For BaSrTi2O6 (Amm2), which biaxial strain in the (001) plane brings the volume per atom to 12.871 Å³, give or take 0.050 Å³? We find out by running SevenNet-l3i5+D3(BJ) in SevenNet. Only the settings -2.4, -1.2, 0, +1.2 and +2.4 % can actually be computed here.

A first run at 0 % comes out at 12.553 Å³. We are too low at the moment. Recall that stretching a crystal usually gives it more volume. Following that, we try +2.4 % next, which gives 13.001 Å³.

The last two runs, joined by a straight line, point to roughly +1.7 %. We take +1.2 %, the nearest option, which gives 12.773 Å³. So the search ends without a match. Between +1.2 % and +2.4 % the result crosses 12.871 Å³, yet both results miss the tolerance. We report +1.2 %, which gives 12.773 Å³, as the closest. A linear estimate puts the target at about +1.7 %.